To find the biaxial strain in the (0001) plane at which Si5Sn (P3m1) attains an in-plane stress of -5.1 GPa, within 0.5 GPa, we performed a series of LDA calculations with CP2K 2026.2. Since runs are possible only at -2.4, -1.2, +1.2 and +2.4 %, the answer is restricted to these values.

Starting at -1.2 %, we obtain -2.4 GPa. It is known that more stretching needs more tensile stress. As the current result was too high, this pointed to -2.4 % as the next setting, and the run there gave -4.8 GPa. The result is thus within the tolerance, and the search concluded after two runs in total.